Goal: a shortest interatomic distance of 2.446 Å (tolerance 0.001 Å) for ZnSe (zinc blende), by adjusting the biaxial strain in the plane normal to [001]. Method: PBEsol in the unnamed code. In this setup, runs are possible only at -0.5, 0, +1, +2 and +2.5 %.

The first run, at 0 %, gave 2.439 Å.

The value so far is too low. Since stretching a crystal usually moves its atoms apart, I moved to +1 %, which gave 2.446 Å. The result lies within the tolerance of the target, so no further runs are needed.